### Searching crystals that contain strontium for a wanted density

Among 11 crystals that contain strontium, we looked for one with a density of 5.239 g/cm³, within 0.100 g/cm³. The density was calculated with PBE in VASP, candidate by candidate.

The mean atomic mass was already known for every candidate. It is listed below.

```
candidate   structure  mean atomic mass (u)
SrRuN2         P4/mmm                  54.2
Sr3Cd      Cu3Au type                  93.8
Sr2Al2O           P-1                  49.0
Sr2Br            Pmmn                  85.0
SrAgI3         P4/mmm                 115.2
Sr2Ga       CdI2 type                  81.7
Sr2AlO           P6mm                  54.6
SrHgI3       P6_3/mmc                 133.8
SrRe3           P-62m                 161.6
Sr2TiC2        P6/mmm                  49.4
SrBe          WC type                  48.3
```

Earlier results for crystals that contain strontium showed a pattern. Those with a higher mean atomic mass mostly had a higher density. This guided the choice.

The search began with Sr2Al2O, which gave 2.931 g/cm³. That was too low. So a crystal with a higher mean atomic mass came next: Sr2Ga, with 81.7 u. It gave 3.291 g/cm³. The value fell short, so we moved to a higher mean atomic mass. SrAgI3, at 115.2 u, gave 4.678 g/cm³. We drew a straight line through the last two results. It reached the target at a mean atomic mass of about 128.7 u. The closest remaining candidate was SrHgI3 (133.8 u). It gave 5.205 g/cm³. This was the crystal we were looking for. The search stopped.